Which biaxial strain in the (0001) plane yields the wanted phonon-limited electron mobility at 300 K in InN (wurtzite)

Which biaxial strain in the (0001) plane gives InN (wurtzite) a phonon-limited electron mobility at 300 K of 5258 cm²/(V s)? A deviation of up to 20 cm²/(V s) is accepted. The phonon-limited electron mobility at 300 K is calculated with PBEsol in Quantum ESPRESSO. The mobility also draws on other calculations: HSE06 bands from VASP, and GGA electron–phonon couplings from Quantum ESPRESSO. Runs are possible only at 0, +1.5, +3 and +4.5 %.

The first setting tried is 0 %. It yields 4954 cm²/(V s).

The value from the first run is too low. That run used an extreme setting, so every remaining setting lies on one side. We try +3 % next and get 5170 cm²/(V s).

By a linear estimate, the target lies at about +4.2 %. The closest available setting is +4.5 %, and it gives 5257 cm²/(V s).

That is within the tolerance, so no further run is needed. Total: three runs.